Among 12 crystals that contain sulfur, I looked for a band gap of 0.70 eV to within 0.04 eV, calculating one candidate at a time with revPBE in GPAW. I used crystal structures that had already been relaxed with rev-vdW-DF2. The mean atomic mass is already known for all candidates, as listed here:

| candidate | structure | mean atomic mass (u) |
|---|---|---|
| Pb8Se7S | Pmmm | 140.15 |
| ScGe2SbS5 | P3m1 | 52.48 |
| Ge3SnS4 | Pm | 58.10 |
| Ge3SnSe2S2 | Pm | 69.83 |
| Sn8Se7S | Pm | 95.91 |
| CuGeSb2S5 | P3m1 | 60.00 |
| ReMoS4 | P-6m2 | 68.40 |
| Sn2SeS | Pmc2_1 | 87.11 |
| Sc2Ge2S5 | P-3m1 | 43.94 |
| Hf2Te2SeS | P3m1 | 120.54 |
| Ge2SeS | P2_1/m | 64.07 |
| Ge8Se7S | Pm | 72.87 |

Among crystals that contain sulfur, earlier results suggest that a higher mean atomic mass mostly goes with a smaller band gap. That gave me a way to choose. The search opens with Sn2SeS, whose band gap turns out to be 0.61 eV. The result is below the target, so I picked Ge8Se7S, whose mean atomic mass is lower at 72.87 u. It gives 0.70 eV. With this, the search is over: this crystal is the one I was after.